The search looks for the share of Se replaced by S that brings the density of PbSe (rock salt) to 8.03 g/cm³ within 0.03 g/cm³, using r2SCAN calculations in VASP 6.6.1. Only the settings 0, 25, 50, 75 and 100 % are available for runs.

Starting at 75 %, the result is 7.59 g/cm³. This is too low, and one run does not show which way to go, so a second run is made at 25 %. It gives 7.90 g/cm³. The linear estimate from the last two runs is about 4 %. The next run uses the nearest available setting, 0 %, and gives 8.05 g/cm³. This meets the target 8.03 g/cm³ within the tolerance. The search ends here, after three runs.